For ZrHfTe2Se2 (P2/m), the question is which strain along [001] under uniaxial stress yields a mean nearest-neighbour distance of 2.7332 Å, within 0.0010 Å. The answer is sought through r2SCAN+D3(BJ) calculations performed with the unnamed plane-wave code. Calculations are available only at the following settings: -2.4, -1.2, 0, +1.2 and +2.4 %.

A first calculation is made at 0 %, with the result 2.7433 Å.

At this stage the result is too high. It is known that stretching a crystal usually moves its atoms apart. The search therefore moves to -2.4 %, where the value is 2.7337 Å.

This meets the target within the tolerance. The search concludes after two runs.